At which strain along [100] under uniaxial stress does the minimum direct gap of Si3Ge3N8 (Imm2) reach 2.067 eV, within 0.005 eV? This section answers the question with PBE calculations in Quantum ESPRESSO. Keep in mind that the settings are fixed in advance. Only 0, +0.75, +1.5 and +2.25 % can be used.

The first run, at 0 %, gives 2.103 eV. The first run used a setting at one end of the range, and its value came out too high. Only settings on one side remain, so the next run uses +0.75 %. It gives 2.064 eV. That is close enough to 2.067 eV, and no further runs are needed. Between the runs, an interpolation gives about +0.692 % as the point where the value equals 2.067 eV exactly.